The search covers 10 crystals that contain potassium, with a target band gap of 0.69 eV and a tolerance of 0.06 eV. The band gap of one candidate at a time is calculated with AM05 in VASP 6.6.1.

The table lists the formation energy of the candidates, as obtained in earlier calculations.

```
candidate  structure  formation energy (eV/atom)
KGaTe2         I-42d                      −0.640
K2FeAuH6      P4/mmm                       0.011
KLi2Sb       Heusler                      −0.471
K2FeAgH6      P4/mmm                       0.058
KCdI2Br       P4/mmm                      −1.004
KAg2Sb       Heusler                       0.068
K2LiFeH6      P4/mmm                       0.035
KNa2Sb       Heusler                      −0.395
K2VAgTe4        Fddd                      −0.532
KBaI2Br       P4/mmm                      −1.732
```

Earlier results for crystals that contain potassium show that a higher formation energy mostly comes with a smaller band gap. This trend guides the choice of candidates. The first candidate is KGaTe2, with a calculated band gap of 1.43 eV. With the result too high, the search turns to a higher formation energy. KNa2Sb, with −0.395 eV/atom, gives 0.70 eV. KNa2Sb meets the target with 0.70 eV, after two runs.